The aim is to find, among 11 films that contain silicon, one with an ionisation energy of 4.47 eV within 0.10 eV. Candidates are calculated one after the other with RPBE in SIESTA 5.4.2. Before these calculations, all structures had been relaxed with PBE.

For each candidate, the band gap from earlier calculations is given in the table.

```
candidate	crystal structure	film	band gap (eV)
Si2N2O(110)	Cmc2_1	4.7 Å	3.4
SiO2(100)	C222_1	4.4 Å	5.5
SiGeN2O(010)	Cm	6.0 Å	1.8
Si3Ge2Sn(11-20)	P3m1	8.1 Å, H-capped	1.3
TiSiC2(11-20)	P6_3mc	8.0 Å	0.9
SnSiO4(100)	Pmn2_1	9.0 Å	0.2
SiGe(11-20)	P3m1	6.0 Å, H-capped	1.7
ZnSiN2(11-20)	P3m1	4.6 Å	1.2
HfSiO4(001)	I4_1/a	5.3 Å	4.5
Sc2TiSiO7(010)	Cm	4.4 Å	3.1
ZrSiO4(110)	I4_1/amd	9.4 Å	4.1
```

Among films that contain silicon, a larger band gap has mostly gone with a higher ionisation energy in earlier results, and the search uses this as a guide.

Starting with SiO2(100), the result is 8.29 eV.

The value is too high, so we turn to TiSiC2(11-20), whose band gap is smaller at 0.9 eV. Its result is 3.90 eV.

The value is too low, so we turn to SiGe(11-20), whose band gap is larger at 1.7 eV. Its result is 4.69 eV.

From a straight line through the two latest results, the target corresponds to a band gap of roughly 1.5 eV. Among the remaining crystals, Si3Ge2Sn(11-20) (1.3 eV) is closest. Its result is 4.52 eV.

This result lies within the tolerance, so this crystal is the one looked for.